Tuning the maximum atomic spin moment of Nb2VWO8 (C2/m) by biaxial strain in the (100) plane

This search determines the biaxial strain in the (100) plane that gives Nb2VWO8 (C2/m) a maximum atomic spin moment of 1.968 μB within 0.009 μB. Each run is a revPBE calculation in SIESTA 5.4.2. The crystal structures were relaxed with PBE before these calculations. No runs can be made at settings other than -0.8, 0, +0.8 and +1.6 %.

The initial run is at 0 %. It gives 1.854 μB. The result lies below the target. With only one run the trend is unknown, so +0.8 % is tried next and gives 1.911 μB. The last two runs define a straight line that meets the target at about +1.60 %. Running at the nearest available setting, +1.6 %, gives 1.970 μB. The value falls inside the tolerance, which ends the search.